GaInN2 (R-3m): adjusting the share of In replaced by Al to match a given lattice parameter a

We want the share of In replaced by Al that brings the lattice parameter a of GaInN2 (R-3m) to 5.10 Å, with a tolerance of 0.02 Å. To find it, we run calculations with PET-OMat-S in UPET at several settings. The available settings are limited to 0, 33.3, 66.7 and 100 %.

Run one is at 66.7 % and yields 5.26 Å. We are above the target and need a second point to find the direction. At 100 %, the result is 5.11 Å. The result falls within the tolerance, so the search is finished after two runs.